The question is at which number of layers the electron affinity of MoSe2 (P6_3/mmc) comes to 3.76 eV, within 0.02 eV. It was answered by calculations with LDA using CP2K 2026.2. Only the values 1, 2, 3 and 4 layers can be sampled in the calculations.

The first run, at 3 layers, gave 4.11 eV. The result exceeds the target. Since one run cannot indicate the direction, a further run was made at 1 layer, which yielded 3.76 eV. With this, the target was reached to within the tolerance after two runs in total.